# Finding the pressure that gives ZrTi2Pb3O9 (Cmm2) a target volume per atom

At which pressure does the volume per atom of ZrTi2Pb3O9 (Cmm2) reach 13.25 Å³, within 0.07 Å³? I answer this with PBE calculations in the unnamed code. I can give results for 0, 2.5, 5 and 7.5 GPa only, since these are the settings at which runs are possible.

At 0 GPa, the first result is 14.31 Å³. The value so far is too high. Since pressure lowers the volume per atom, I moved to 5 GPa, which gave 13.22 Å³. With 13.22 Å³ at 5 GPa, the search ends after two runs. An interpolation between runs puts exactly 13.25 Å³ at about 4.86 GPa.